# The pressure at which Ga3InSb4 (R3m) reaches a target lattice parameter c

The question here is which pressure sets the lattice parameter c of Ga3InSb4 (R3m) to 42.8438 Å, within 0.0900 Å, and we answer it with vdW-DF-C09 calculations in SIESTA. Only the settings 0, 2, 4 and 8 GPa are open to calculation.

The search begins at 0 GPa, where the result is 43.4136 Å. The current result is too high. It is known that pressure usually shortens the lattice parameters. The search accordingly steps to 2 GPa, where the value becomes 42.8771 Å. The result meets the target within the tolerance, and the search stops after two runs.